**Dependence of the mean nearest-neighbour distance of WMo3Se5S3 (P3m1) on biaxial strain in the (0001) plane**

Calculations with VASP at the PBE+D3(BJ) level are used to find the biaxial strain in the (0001) plane at which WMo3Se5S3 (P3m1) has a mean nearest-neighbour distance of 2.4840 Å ± 0.0008 Å. The permitted settings are 0, +0.8, +1.6 and +2.4 %. No other values can be requested.

The search starts at 0 %, which gives 2.4672 Å. Value so far: too low. Physically, stretching a crystal usually moves its atoms apart. The search therefore moves to +1.6 %, with the result 2.4782 Å. The last two runs, joined by a straight line, give an estimate of +2.44 %. At +2.4 %, the nearest setting available, the result is 2.4840 Å. This is within the tolerance, and the search ends.